Here we search 9 crystals of space group Cmmm for a linear thermal expansion coefficient at 300 K of 6.2 ×10⁻⁶/K, to within 0.3 ×10⁻⁶/K. Each candidate is calculated in turn with PET-OMAD-S, using UPET. Each candidate's formation energy is available from earlier work, summarised here:

| candidate | formation energy (eV/atom) |
|---|---|
| SrLaCu4Si4 | −0.509 |
| SrCaPd4P4 | −0.908 |
| NbAl | −0.265 |
| NbMo3 | −0.037 |
| AlMo | −0.124 |
| ScAlGa2N4 | −0.925 |
| SrCaRu4P4 | −0.958 |
| TaMo | −0.091 |
| TaMo3 | −0.049 |

In earlier results for crystals of space group Cmmm, a smaller linear thermal expansion coefficient at 300 K mostly came with a higher formation energy, so the formation energy serves as a guide. The search opens with NbMo3, and the result is 5.3 ×10⁻⁶/K. The result is below the target. Moving to a lower formation energy, we try AlMo (−0.124 eV/atom), which gives 7.9 ×10⁻⁶/K. Joining the last two results with a straight line suggests a formation energy near −0.067 eV/atom. Among those left, TaMo3 is nearest with −0.049 eV/atom. It comes out at 5.3 ×10⁻⁶/K. A straight line through the last two results puts the target at a formation energy of about −0.075 eV/atom. Of the crystals left, TaMo comes nearest, at −0.091 eV/atom, and gives 6.2 ×10⁻⁶/K. This is the crystal we were looking for, found after four runs.